Among 12 crystals of two elements, the search is for one with an elastic constant C11 of 188 GPa within 20 GPa, using PBEsol calculations in VASP 6.6.1, one candidate at a time.

For each candidate, the volume per atom is already known from earlier calculations:

\begin{tabular}{lr}
\hline
candidate & volume per atom (Å³) \\
\hline
CuIr2 (I4/mcm) & 13.46 \\
ZrIr3 (Cu3Au type) & 15.24 \\
ZnS (P4\_2/mnm) & 20.27 \\
ReO3 (ReO3 type) & 13.37 \\
NiTe (NiAs type) & 17.70 \\
Ga3Ag2 (P-3m1) & 18.28 \\
TiNb3 (P4/mmm) & 17.16 \\
TaW2 (I4/mmm) & 16.25 \\
LiTl (Fd-3m) & 21.35 \\
Al2Ni (P-3m1) & 13.52 \\
MoC (rock salt) & 10.14 \\
Ti3Sb (Pm-3n) & 17.11 \\
\hline
\end{tabular}

The choice draws on earlier results for crystals of two elements: those with a larger volume per atom mostly show a lower elastic constant C11.

A first calculation, for MoC, yields an elastic constant C11 of 729 GPa. With the result too high, NiTe is chosen for its larger volume per atom of 17.70 Å³. It yields 180 GPa. That value lies close enough to 188 GPa, and this crystal ends the search after two runs.